This section determines the pressure at which the band gap of ZnCdSeS (P3m1) equals 1.647 eV to within 0.006 eV, using HSE06@PBE calculations in GPAW. The crystal structures used here had previously been relaxed with PBE. Runs can be performed at 0, 1, 2 and 4 GPa and at no other settings.

The search begins at 1 GPa, where the value is 1.571 eV. The first result lies below the target, but the direction in which to proceed cannot be inferred from one run. At 4 GPa, the value is 1.651 eV. This value meets the target of 1.647 eV within the tolerance, and no further run is needed.